Among 9 crystals that contain indium, which one has a band gap of 0.946 eV, to within 0.080 eV? Candidates are calculated one after the other with WC in FLEUR. The geometries were taken from an earlier relaxation carried out with LDA. The table below gives the known mean atomic mass of every candidate.

| candidate | mean atomic mass (u) |
|---|---|
| ScGaIn2O6 (R3) | 44.03 |
| InAs (zinc blende) | 94.87 |
| Ga5InN6 (P3m1) | 45.62 |
| Sc6InN7 (Immm) | 34.47 |
| InAlN2 (R-3m) | 42.45 |
| InS (I4/mcm) | 73.44 |
| In3SbAsP (Imm2) | 95.35 |
| ScAlInN3 (P3m1) | 38.13 |
| In2TeS (Fmmm) | 97.32 |

The selection of candidates is guided by earlier results for crystals that contain indium, in which a higher mean atomic mass mostly goes with a smaller band gap.

The search begins with InAs. Its band gap is calculated to be 0.000 eV. Being below the target, this result points to a crystal with a lower mean atomic mass. Ga5InN6, whose mean atomic mass is 45.62 u, gives 0.908 eV. The value agrees with the target of 0.946 eV within the tolerance, so this crystal is the one being looked for.